# Target minimum direct gap among crystals of two elements

The aim is to find a crystal among 10 crystals of two elements whose minimum direct gap is 3.1 eV, accurate to 0.2 eV. Candidates are run one at a time with PBEsol+D3(BJ) in Quantum ESPRESSO. Structures were not relaxed in these runs but taken from a prior relaxation with PBEsol.

Below, each candidate is listed with its known mean atomic mass.

```
candidate	structure	mean atomic mass (u)
InSe	Pnnm	96.9
AlN	wurtzite	20.5
SiO2	I4_1/amd	20.0
SiO2	P3_221	20.0
SiO2	P3_121	20.0
CdSe	zinc blende	95.7
SiO2	fluorite	20.0
GeO2	P4_12_12	34.9
InS	Pnnm	73.4
AlP	zinc blende	29.0
```

Earlier results for crystals of two elements show that those with a higher mean atomic mass mostly have a smaller minimum direct gap, which guides the choice.

1. We start with SiO2 (I4_1/amd), which gives 6.8 eV.
2. This is above the target, so we move to a crystal with a higher mean atomic mass, namely InS (73.4 u), which gives 1.5 eV.
3. Since the value is too low, a crystal with a lower mean atomic mass comes next. That is GeO2, at 34.9 u, and it yields 3.2 eV.

This crystal is the one sought, which ends the search after three runs.